Matching a wanted minimum direct gap within crystals of space group I-42m

Task: among 10 crystals of space group I-42m, find one whose minimum direct gap is 3.295 eV, within 0.100 eV. Candidates are computed one after another. We use LAK in VASP 6.6.1. The geometry of each crystal was first relaxed with r2SCAN.

The table below lists the known mean atomic mass of each candidate.

\begin{tabular}{lr}
\hline
candidate & mean atomic mass (u) \\
\hline
BaTiAl2O6 & 33.5 \\
Cu2HgSnS4 & 71.8 \\
Zn2AgBO4 & 39.2 \\
ScGaAg2S4 & 57.3 \\
In4GeP2Te & 90.2 \\
GaIn3S4 & 67.8 \\
ZnCu2GeSe4 & 72.6 \\
SrZrAl2O6 & 32.9 \\
BaZrAl2O6 & 37.9 \\
BaHfAl2O6 & 46.6 \\
\hline
\end{tabular}

The choice rests on earlier results for crystals of space group I-42m. There, a higher mean atomic mass mostly comes with a smaller minimum direct gap.

1. Zn2AgBO4 is calculated first. Its minimum direct gap is 2.053 eV.
2. Too low. The next candidate needs a lower mean atomic mass. We take SrZrAl2O6, at 32.9 u. The result is 3.317 eV.

That is the crystal we wanted. The search took two runs.